### Selecting from crystals of space group P-6m2 by Young's modulus

Problem: which of the 14 crystals of space group P-6m2 has a Young's modulus of 307 GPa, to within 10 GPa? The Young's modulus is calculated with PET-OMat-S in UPET 0.3.1, one candidate at a time. The following table lists the mean nearest-neighbour distance for each candidate, taken from earlier calculations.

| candidate | mean nearest-neighbour distance (Å) |
|---|---|
| Mn2CoCuGeSn | 2.48 |
| Al5Co3Rh2 | 2.58 |
| Co3NiCu3Ag | 2.51 |
| TiNi6Si4 | 2.30 |
| TiNb3C2N2 | 2.20 |
| Co3Cu5Ru2 | 2.54 |
| TaMo5N6 | 2.19 |
| RbKSr6 | 4.29 |
| NiIr11 | 2.70 |
| TiMn6Al3As3 | 2.53 |
| Ca2SbBr | 3.07 |
| Co5Cu3 | 2.47 |
| InCuSn2 | 2.77 |
| Co3Pt2Re3 | 2.62 |

We are guided by earlier results for crystals of space group P-6m2: where the mean nearest-neighbour distance is larger, the Young's modulus is mostly lower.

The calculation for Al5Co3Rh2, taken first, gives 90 GPa.

Below target, so the next candidate has a smaller mean nearest-neighbour distance. This is TaMo5N6, at 2.19 Å, giving 390 GPa.

Linearly, the target corresponds to a mean nearest-neighbour distance of about 2.30 Å. Among the remaining crystals, TiNi6Si4, with 2.30 Å, is nearest. It gives 189 GPa.

The result is too low, so a crystal with a smaller mean nearest-neighbour distance comes next: TiNb3C2N2, with a mean nearest-neighbour distance of 2.20 Å. It gives 304 GPa.

The result agrees with the target of 307 GPa within the tolerance, so this is the crystal sought.